The target is a band gap of 2.11 eV for Ba2TiSnO6 (Amm2), within 0.01 eV, and the variable to adjust is the strain along [100] under uniaxial stress. Each run was a calculation with PBEsol in VASP. Because the available runs cover just 0, +0.8, +1.6 and +2.4 %, the question can only be answered to the resolution of these settings.

At +0.8 %, the first calculation gives 2.17 eV.

The result is too high, and a second point is needed to know which way to go. At +1.6 % the value is 2.11 eV. Since this is within the tolerance, the search stopped at this point, having taken two runs.